The density of Hf2N (rutile) should come to 14.23 g/cm³, within 0.09 g/cm³. Runs with r2SCAN in VASP search for the pressure that gives it. Calculations can be done at 0, 4, 8 and 16 GPa and at no other settings.

Starting at 0 GPa gives 13.46 g/cm³. Because pressure raises the density, a value that is too low points to 8 GPa as the next setting. It gives 13.95 g/cm³. Drawing a straight line through the last two results puts the target near 12.6 GPa. The closest available setting is 16 GPa, which gives 14.39 g/cm³. The target of 14.23 g/cm³ falls between the results for 8 GPa and 16 GPa, and neither is close enough. The best available is 16 GPa, with 14.39 g/cm³. Interpolating linearly between the two gives about 13.1 GPa.